Which share of Te replaced by S gives In2TeC (R3m) a lattice parameter c of 7.1918 Å, within 0.0200 Å? Runs with MACE-MPA-0 in MACE 0.3.16 settle it. No setting other than 0, 33.3, 66.7 and 100 % can be run.

We start at 33.3 % and obtain 7.5643 Å. The value is too high, and with only one run the direction is open, so a second run is made at 0 %. Result: 7.6726 Å. The last step went the wrong way, so the next run is on the other side, at 66.7 %: 7.5088 Å. The change helped but was not enough. At 100 %, further along, the result is 7.1842 Å. The result is close enough to 7.1918 Å, and the search ends here. Between the runs, interpolation gives about 99.2 % for a value of exactly 7.1918 Å.